# Matching a required interlayer binding energy among sheets that contain tellurium

Among 11 sheets that contain tellurium, one with an interlayer binding energy of 0.1827 J/m² to within 0.0200 J/m² is sought. Each candidate in turn is calculated with PET-OMat-S+D3(BJ) in UPET.

The layer spacing of every candidate is known from previous calculations and is collected in the following table.

| candidate | form | layer spacing (Å) |
|---|---|---|
| Sb2Te2Se | parallel, Se over Sb | 10.034 |
| ZnSnTe2 | parallel, Te over a hollow | 8.171 |
| Bi2TeSe2 | parallel, Se over Se | 10.787 |
| MoTeS | parallel, Te over a hollow | 6.347 |
| WTeS | parallel, S over W | 6.429 |
| BiAsTeSe2 | turned 180°, Te over Se | 10.496 |
| Al2TeSe | parallel, Se over Te | 8.917 |
| Bi2Te3 | parallel, Te over Bi | 10.475 |
| GaInTeS | turned 180°, S over a hollow | 8.082 |
| GaTe | parallel, Te over a hollow | 8.210 |
| WTeSe | turned 180°, Te over Se | 7.223 |

The choice of candidates rests on earlier results for sheets that contain tellurium: in these, a larger layer spacing usually comes with a lower interlayer binding energy. The search starts with WTeSe, which gives 0.3923 J/m². This is too high, so a crystal with a larger layer spacing comes next: Sb2Te2Se, with a layer spacing of 10.034 Å. It gives 0.3589 J/m². The result is too high. The next candidate therefore has a larger layer spacing: Bi2TeSe2, at 10.787 Å, which gives 0.1784 J/m². With this result the search is complete after three runs, and this crystal is the one sought.